Which of 14 crystals that contain iridium had a maximum zone-centre phonon frequency without LO shift of 389.70 cm⁻¹, within 10.00 cm⁻¹? To find out, we calculated the maximum zone-centre phonon frequency without LO shift of one candidate at a time, using PET-OMAD-S in UPET 0.3.1. Before starting, we collected the known mean atomic mass of each candidate in a table.

| candidate | structure | mean atomic mass (u) |
|---|---|---|
| BaScIr6Si4 | P6/mmm | 120.7 |
| Lu4Ag2AuIr | R-3m | 163.1 |
| CuIr | R-3m | 127.9 |
| Pt2Ir2WMo3 | Pmm2 | 155.8 |
| HfAlIrRu | F-43m | 124.7 |
| IrMo | Pmma | 144.1 |
| PtIrSiGe | Pm | 122.0 |
| TiIr3 | Cu3Au type | 156.1 |
| AlCuIr2 | P4/mmm | 118.7 |
| AgIrSi2 | Pmn2_1 | 89.1 |
| PtIrSi2 | Pmc2_1 | 110.9 |
| Ir2P | antifluorite | 138.5 |
| AgPtIr3 | R3m | 175.9 |
| ZrIrSi3 | I4mm | 73.5 |

Among crystals that contain iridium, a higher mean atomic mass had mostly gone together with a lower maximum zone-centre phonon frequency without LO shift in earlier results. This pattern helped us decide which candidate to try.

1. The search started with CuIr. The calculation gave 250.87 cm⁻¹.
2. The result was below the target. We therefore picked AgIrSi2, with a lower mean atomic mass of 89.1 u, and got 390.54 cm⁻¹.

This crystal met the target of 389.70 cm⁻¹ within the tolerance, so we stopped.